# Matching a wanted refractive index within crystals of space group R-3m

We search 11 crystals of space group R-3m for a refractive index of 2.450, within 0.060, calculating one candidate at a time with PBEsol in VASP.

Previous calculations supply the following values of band gap:

```
candidate  band gap (eV)
Ca2MgP2O8            4.9
AlCuS2               1.3
AlAuS2               1.4
RbN3                 4.1
LiYS2                1.7
Hf2AgN3              1.6
GaAuS2               0.5
LiN3                 3.6
RbBiSe2              1.0
ZnCdC2N4             2.1
RbNaI2O8             2.2
```

Previous work on crystals of space group R-3m shows that their band gaps and refractive indices mostly move in opposite directions, which guides the selection. The first candidate is RbN3, with a refractive index of 1.496. To raise the result, we choose ZnCdC2N4, whose band gap of 2.1 eV is smaller. The calculation gives 2.183. Based on a straight line through the last two values, the target lies at a band gap of approximately 1.3 eV. The closest candidate not yet calculated is AlCuS2, at 1.3 eV, and its result is 2.664. The last two results, joined by a straight line, reach the target at a band gap of about 1.7 eV. Next comes LiYS2, the closest left at 1.7 eV, which gives 2.487. This result lies within the tolerance, which identifies the crystal being searched for.